The band gap across crystals that contain silver and how to hit a target

The aim here is to find, among 10 crystals that contain silver, one with a band gap of 0.650 eV to within 0.060 eV. Each candidate is calculated in turn using LAK in VASP 6.6.1. All calculations start from structures that had already been relaxed with PBE.

We already know the mean atomic mass of each candidate, collected in the table below.

```
candidate   structure  mean atomic mass (u)
AgSe             Pnma                 93.42
Ag2AuSn          Pmm2                132.85
GaAg3Au3Sb        R3m                138.25
V3MnAg2O8         R3m                 39.39
CuAg2Sn          Pmm2                 99.50
In2Ag          P6/mmm                112.50
CuAgS            Cmcm                 67.83
KAg3O2          P-3m1                 65.78
CsAgO          I4/mmm                 85.59
Cd2AgAu       Heusler                132.41
```

For crystals that contain silver, a higher mean atomic mass has mostly gone along with a smaller band gap in earlier results. That trend guides which candidate to try.

The first candidate is Ag2AuSn, with a band gap of 0.000 eV. The value falls short, so we move to CuAg2Sn, with a lower mean atomic mass of 99.50 u, and obtain 0.000 eV. That is too low, so we turn to a crystal with a lower mean atomic mass: CuAgS, whose mean atomic mass is 67.83 u. It gives 0.575 eV. A linear estimate through the two most recent results gives a mean atomic mass of about 63.70 u. Of the candidates still available, KAg3O2 lies nearest at 65.78 u, and its result is 1.440 eV. Taken together, the results and the rule behind the search suggest that the wanted crystal has a mean atomic mass somewhere between 65.78 u and 67.83 u. Among the candidates not yet tried, there is none in that range, and so the search closes without a match. Of everything computed, CuAgS's 0.575 eV came nearest.